### Tuning the in-plane stress of AlBPN (P-6m2) by biaxial strain in the (0001) plane

Using VASP with PBE+D3, runs at several values of the biaxial strain in the (0001) plane are made until the in-plane stress of AlBPN (P-6m2) is within 1.00 GPa of 4.93 GPa. Runs are available only at the following settings: -2, -1, +1 and +2 %.

The search starts at +2 %, which gives 10.32 GPa.

The value so far is too high. Since more stretching needs more tensile stress, the next setting to try is -1 %, and it gives -6.05 GPa.

A straight line through the last two runs reaches the target at about +1.0 %. The nearest available setting is +1 %, which gives 5.44 GPa.

The result lies within the tolerance, and the search is finished.